## Crystals that contain boron: selection by effective electron mass

Which of 11 crystals that contain boron has an effective electron mass of 0.34 mₑ, within 0.03 mₑ? Candidates are calculated one by one with SCAN in VASP. Band gap of the candidates, from earlier calculations:

```
candidate         band gap (eV)
GaB3P4 (P-43m)              0.7
InBN2 (R3m)                 1.1
B4P3N (P-43m)               0.7
InBAsP (Pmn2_1)             0.5
ScBO3 (R-3c)                4.9
RbZn2BO3F2 (R32)            4.0
AlBN2 (R3m)                 3.7
CsKB6H6 (F-43m)             4.9
In5BN6 (P31m)               0.4
B4PN3 (P-43m)               2.2
RbZn2BH2O3 (R32)            4.7
```

Among crystals that contain boron, earlier results link a larger band gap to a larger effective electron mass in most cases. The search uses this to pick the next candidate. The first crystal calculated is RbZn2BH2O3, with an effective electron mass of 0.69 mₑ. This is too high, so a crystal with a smaller band gap comes next: B4PN3, whose band gap is 2.2 eV. It gives 0.35 mₑ. The result is close enough to 0.34 mₑ, so this crystal is the one. Search finished.